The task is to find, among 13 crystals that contain indium, one with a bulk modulus of 62.7 GPa, within 2.0 GPa. Candidates are calculated one by one with LDA in SIESTA. We start from known values. Earlier calculations give the following volume per atom for the candidates:

| candidate | structure | volume per atom (Å³) |
|---|---|---|
| GaInSb2 | R3m | 31.1 |
| InSb | rock salt | 27.0 |
| InP | wurtzite | 25.1 |
| GaInSb2 | P-4m2 | 30.9 |
| InAlSb2 | P-4m2 | 31.2 |
| In2Se3 | Imm2 | 27.4 |
| Li3In | Fm-3m | 16.8 |
| AlIn2As3 | P-3m1 | 21.0 |
| In2BiP | P-4m2 | 30.7 |
| GaInAs2 | P-4m2 | 25.2 |
| ScInO3 | R3c | 11.9 |
| AlIn2As3 | I-4m2 | 26.0 |
| In4Pt | Im-3m | 24.1 |

Earlier results for crystals that contain indium show a trend. Those with a larger volume per atom mostly have a lower bulk modulus. This guides the choice. GaInSb2 (R3m) is calculated first. It gives 49.7 GPa. The result is below the target. So the next pick is In2BiP, with a smaller volume per atom of 30.7 Å³. It gives 50.8 GPa. Too low. Next comes a crystal with a smaller volume per atom, In2Se3 (27.4 Å³). Result: 36.3 GPa. The result for In2Se3 moved away from the target. This goes against the rule of thumb. So the volume per atom is not all that counts. The search goes on. Since the result is too low, the next candidate has a smaller volume per atom. This is In4Pt, with 24.1 Å³. Its result: 77.9 GPa. From the last two results, a straight line gives a volume per atom of about 25.3 Å³. The candidate GaInAs2, at 25.2 Å³, is nearest. It gives 65.0 GPa. Too high. Next comes a crystal with a larger volume per atom, AlIn2As3 (I-4m2) (26.0 Å³). Result: 64.5 GPa. The tolerance is met, so this is the crystal we wanted.